This section determines, by GFN1-xTB calculations in tblite, the biaxial strain in the (0001) plane that brings the strain normal to the plane of Ga5SbAs2P2 (R3m) to 0.9 % within 0.2 %. Only the settings -3, -1.5, +1.5 and +3 % can be computed.

A first calculation at -3 % returns 1.8 %.

It is known that a crystal that is stretched in a plane usually gets thinner across it. With the present value too high, the next run uses -1.5 % and gives 0.9 %. The result lies within the tolerance, so the search ends here.